At which biaxial strain in the (0001) plane does the minimum direct gap of MoS2 (P6_3/mmc) come to 1.58 eV, within 0.01 eV? The following runs with PBE+D3(BJ) in GPAW 26.7.0 settle this. The workflow can run calculations only at -0.5, 0, +0.5 and +1 %.

Our first setting is -0.5 %. The result is 1.74 eV. With the first result too high and the first setting already at the edge of the range, there is only one direction left to search. Running +0.5 % next gives 1.63 eV.

Fitting a straight line to the last two runs places the target at about +0.95 %. We take +1 %, the nearest available setting, which yields 1.58 eV. That is close enough to 1.58 eV to fall within the tolerance, and the search stops after three runs.